# Screening of crystals that contain lithium for mean nearest-neighbour distance

The search seeks, among 9 crystals that contain lithium, one with a mean nearest-neighbour distance of 2.88 Å to within 0.05 Å, calculating each candidate in turn with PBEsol in VASP. The table lists the known mean atomic mass of every candidate.

```
candidate      structure  mean atomic mass (u)
LiTbIn      half-Heusler                 93.56
LiMgPdSb           F-43m                 64.86
LiInO2          P6_3/mmc                 38.44
BaLi2O2         I4_1/amd                 36.64
Li2AuCl3           P-3m1                 52.87
CaLiAlAu           F-43m                 67.74
Li2PNO2           Cmc2_1                 15.14
RbLi3I4            Pm-3m                 76.74
CsLiPb2Br6        P4/mmm                103.37
```

For crystals that contain lithium, earlier results indicate that the mean nearest-neighbour distance mostly rises with the mean atomic mass: a higher mean atomic mass usually means a larger mean nearest-neighbour distance. This informs the selection. For LiMgPdSb, the first candidate, the mean nearest-neighbour distance comes out as 2.80 Å. To raise the result, CaLiAlAu, with a higher mean atomic mass of 67.74 u, is calculated next: 2.87 Å. This crystal meets the criterion, and the search concludes after two runs.